Finding the biaxial strain in the (010) plane that gives TiO2 (Pbca) the wanted strain normal to the plane

At which biaxial strain in the (010) plane does the strain normal to the plane of TiO2 (Pbca) reach 2.2 %, within 0.2 %? To answer this, we ran Buckingham calculations in LAMMPS. Keep in mind that results exist only at -1.6, -0.8, +0.8 and +1.6 %.

At +1.6 %, the first result is -2.1 %. So far the result is too low. We know that a crystal that is stretched in a plane usually gets thinner across it, so the search moves to -0.8 %. That run gives 1.0 %. A straight line through the last two runs reaches the target at about -1.73 %. The nearest available setting is -1.6 %, which gives 2.1 %. This is close enough to the target of 2.2 %, and the search ends after three runs.